Which pressure brings the minimum direct gap of Si2GeSn3N8 (Pm) to 1.301 eV within 0.006 eV? PBEsol runs in VASP decide it. Only 0, 2, 4 and 6 GPa are available as settings.

At 0 GPa the result is 1.217 eV. Since the first run already sat at an end of the range and came out too low, the search can only move the other way. 2 GPa gives 1.264 eV. A straight line through the last two runs reaches the target near 3.6 GPa. The nearest available setting is 4 GPa, which gives 1.303 eV. This lies within tolerance. No further runs are needed.